Finding a target formation energy within crystals that contain molybdenum

Among 12 crystals that contain molybdenum, we look for a formation energy of −0.4638 eV/atom, allowing a tolerance of 0.0800 eV/atom. The formation energy is computed with PBE in GPAW 26.7.0, one candidate at a time.

For all candidates, the mean atomic mass is known in advance, as given in the following table.

\begin{tabular}{lr}
\hline
candidate & mean atomic mass (u) \\
\hline
Ti2Co3Mo3 (Amm2) & 70 \\
CrMoC (P3m1) & 53 \\
Cr2MoSn6 (C222) & 101 \\
Zr3Mo3Si2C4 (P-3m1) & 55 \\
MoGePbO6 (P312) & 52 \\
TiAl2Mo (I4/mmm) & 49 \\
MoN (rock salt) & 55 \\
Ta2NbCo12Mo (Imm2) & 79 \\
TiCu2Mo (Pmn2\_1) & 68 \\
TaAlWMo (F-43m) & 122 \\
SrCaMo2O8 (I-4) & 37 \\
Mo3GeSnC3 (P3m1) & 64 \\
\hline
\end{tabular}

In crystals that contain molybdenum, as earlier results show, those with a higher mean atomic mass mostly also have a higher formation energy. The search is directed accordingly. The first candidate is Mo3GeSnC3, with a formation energy of 0.5363 eV/atom. This is too high, so a crystal with a lower mean atomic mass comes next: SrCaMo2O8, whose mean atomic mass is 37 u. It gives −2.5532 eV/atom. Since the result is too low, the next candidate should have a higher mean atomic mass. We choose Zr3Mo3Si2C4, with 55 u, and obtain −0.5073 eV/atom. This crystal is therefore the one that was sought, and the search ends after three runs.